Among 10 sheets that contain sulfur, an energy above the bulk of 0.42 J/m² (tolerance 0.01 J/m²) is sought. Each candidate is calculated in turn with rev-vdW-DF2 using Quantum ESPRESSO. The mean nearest-neighbour distance of each candidate is known from previous calculations:

```
candidate,form,mean nearest-neighbour distance (Å)
Ge2BiSbS5,2 layers,2.710
WTeS,3 layers,2.537
TaSnS4,single layer,2.495
ZrHf4S10,2 layers,2.546
Mo2Se3S,single layer,2.471
Mo4Se7S,2 layers,2.490
ReWS4,single layer,2.397
ZnSnSeS,single layer,2.493
GaIn5Se4S2,single layer,2.572
Hf3Se5S,2 layers,2.619
```

Trend from earlier results, limited to sheets that contain sulfur: larger mean nearest-neighbour distance, mostly lower energy above the bulk. Candidates are picked accordingly.

1. The search starts with WTeS, which gives 0.39 J/m².
2. Too low. The next choice is Mo4Se7S, whose mean nearest-neighbour distance is smaller at 2.490 Å. It yields 0.35 J/m².
3. Contrary to the rule of thumb, Mo4Se7S is further from the target than the previous candidate. The mean nearest-neighbour distance is not the only factor. Since the value is below the target, a candidate with a smaller mean nearest-neighbour distance follows: ReWS4, at 2.397 Å. Result: 0.42 J/m².

This is the crystal sought, and the search ends.